**Te2C (Pa-3): finding the pressure that gives the wanted minimum direct gap**

The question here is which pressure gives Te2C (Pa-3) a minimum direct gap of 1.39 eV, within 0.05 eV. I calculated it with B3LYP in VASP. Before these calculations, the structures had been relaxed with r2SCAN+D3(BJ). The only settings available for runs are 0, 1.5, 3 and 6 GPa.

I started at 0 GPa, which gives 2.37 eV.
The next run uses 3 GPa and gives 1.77 eV. I chose it because the first run, made at the extreme setting, gave a result that was too high, so only settings on one side were left.
By a straight line through the two latest results the target lies at about 4.9 GPa. At 6 GPa, the closest available, I get 1.39 eV.
6 GPa gives 1.39 eV, close enough to 1.39 eV. Done after three runs.

I have put every run from the steps above into the following table, in the order they were made.

```
pressure (GPa)  minimum direct gap (eV)
0                                  2.37
3                                  1.77
6                                  1.39
```